### A worked example: biaxial strain in the (001) plane and the density of Ti4MoN5 (C2/m)

Here we search for one setting. What biaxial strain in the (001) plane brings the density of Ti4MoN5 (C2/m) to 6.49 g/cm³? We accept any result within 0.01 g/cm³. The runs use tblite with GFN1-xTB. Runs are possible at -3, -2, -1 and 0 %, and at no other setting.

Run one, at 0 %, gives 6.37 g/cm³.

So far the value is too low. Since stretching a crystal usually lowers its density, the search moves to −2 %. That run gives 6.49 g/cm³.

This is within the tolerance, and the search ends. In total we made two runs.